### Adjusting the biaxial strain in the (001) plane to set the volume per atom of CaSe (rock salt)

To find the biaxial strain in the (001) plane for which the volume per atom of CaSe (rock salt) equals 25.38 Å³ within 0.08 Å³, we run a series of PBE+D3 calculations in GPAW 26.7.0. The choice is restricted to the settings -1.2, 0, +1.2 and +2.4 %, since runs are possible at these values only.

At 0 %, the starting point, the result is 25.90 Å³. So far the value is too high. Since stretching a crystal usually gives it more volume, the next run moves to the side that this points to, with −1.2 %, and gives 25.38 Å³. That does it. The run at −1.2 % gives 25.38 Å³, which meets the target after two runs.